Tuning the mean nearest-neighbour distance of WN (WC type) by biaxial strain in the (11-20) plane

I need the biaxial strain in the (11-20) plane at which WN (WC type) has a mean nearest-neighbour distance of 2.199 Å, with a tolerance of 0.001 Å. To find it I ran revPBE calculations in Quantum ESPRESSO 7.5 at several settings. Runs are available only at -1.5, -1, -0.5 and 0 %.

Starting point: 0 %, with a result of 2.208 Å.

The value so far is too high. Since stretching a crystal usually moves its atoms apart, I moved to -1 %, which gave 2.190 Å.

The straight line through the last two results meets the target at about -0.50 %. At -0.5 %, the closest setting, the result is 2.199 Å.

This is close enough to the target of 2.199 Å, and the search ends after three runs.